At what pressure does the density of Si5SnC6 (C2) reach 4.15 g/cm³, to within 0.02 g/cm³? This question is addressed here by calculations with r2SCAN in GPAW. The set of settings at which calculations were possible is limited to 0, 5, 10, 15 and 20 GPa.

At 15 GPa, the initial run yields 4.37 g/cm³. At this stage the result is too high. It is known that pressure raises the density, and the search therefore moves to 5 GPa. This setting gives 4.19 g/cm³.

Since the last step fell short, the next run proceeds further in the same direction, to 0 GPa. It gives 4.10 g/cm³. Between the adjacent settings 0 GPa and 5 GPa the result passes the target of 4.15 g/cm³, but neither lies within the tolerance. The nearest result is that of 5 GPa, namely 4.19 g/cm³. By linear interpolation, the target would be reached at about 2.8 GPa.